### Which of the films with (001) faces has the wanted electron affinity?

Which of 13 films with (001) faces has an electron affinity of 3.93 eV, within 0.20 eV? We calculate the electron affinity with r2SCAN in GPAW 26.7.0, one candidate at a time. Before these calculations, all structures were relaxed with a different method, PBEsol. The table below gives the band gap for each candidate, taken from earlier calculations.

| candidate | crystal structure | film | band gap (eV) |
|---|---|---|---|
| Mg3Ge2O5(001) | – | 10 Å, Ge at the surface | 2.20 |
| PbSe(001) | rock salt | 12.3 Å | 1.18 |
| NaBH4(001) | P4_2/nmc | 5.8 Å | 6.60 |
| OsSe2(001) | – | 9 Å, Se at the surface | 0.38 |
| Cu4Au2S3(001) | – | 8 Å, Au at the surface | 1.14 |
| BiVO4(001) | I4_1/a | 8.7 Å | 2.15 |
| NiO(001) | rock salt | 4.1 Å | 0.19 |
| RbKH2(001) | – | 11 Å, Rb at the surface | 2.94 |
| CsI(001) | rock salt | 15.3 Å | 4.62 |
| InAuCl2(001) | – | 9 Å, Au at the surface | 3.02 |
| KH(001) | – | 11 Å, K at the surface | 3.61 |
| Rb2CaH4(001) | I4/mmm | 21.9 Å | 3.64 |
| Zn2Cd3O5(001) | – | 12 Å, Zn at the surface | 0.34 |

Among films with (001) faces, a larger band gap has mostly gone with a smaller electron affinity in earlier results. This guides which candidate to try next.

We start with CsI(001), which gives 1.09 eV.

The result lies below the target, so we pick Mg3Ge2O5(001), whose band gap of 2.20 eV is smaller. Its result is 3.13 eV.

A linear estimate from the last two results places the target near a band gap of 1.25 eV. The nearest remaining candidate is PbSe(001) (1.18 eV), which yields 3.34 eV.

The result is too low. Going to a smaller band gap leads us to OsSe2(001) (band gap 0.38 eV), with a result of 4.53 eV.

We next take Cu4Au2S3(001), whose band gap of 1.14 eV is closest to the linear estimate of 0.78 eV from the last two results. It gives 3.57 eV.

After five runs, we stop the search without having found the crystal we were looking for. The rule we followed, together with the values obtained so far, places the wanted band gap between 0.38 eV and 1.14 eV. No candidate left on the list lies in that interval. The nearest value we obtained was 3.57 eV, for Cu4Au2S3(001).